# Setting the volume per atom of SiSn (wurtzite): a search over strain along [1-100] under uniaxial stress

Target: a volume per atom of 26.77 Å³ for SiSn (wurtzite), within 0.02 Å³. Variable: strain along [1-100] under uniaxial stress. Method: PBEsol in the unnamed plane-wave code. The available settings are limited to -1, 0, +1 and +2 %.

At 0 % the result is 26.91 Å³. The result so far is too high, and stretching a crystal usually gives it more volume. This points to -1 %, which gives 26.76 Å³. The result lies within tolerance. Total: two runs. Exactly 26.77 Å³ corresponds, by interpolation, to about -0.93 %.